Our question concerns FeNi3 (Cu3Au type): what strain along [110] under uniaxial stress brings its volume per atom to 10.74 Å³, give or take 0.01 Å³? To find out, we run r2SCAN calculations in the unnamed code. The set of possible settings is fixed: runs can be made at -3, -2, -1 and 0 %, but not at any other value.

We begin with a run at 0 %, which gives 10.85 Å³.

Since the value is too high and stretching a crystal usually gives it more volume, there is no need to test settings on the other side. The next run, at -2 %, produces 10.74 Å³.

That is close enough to the target of 10.74 Å³, and the search stops after two runs.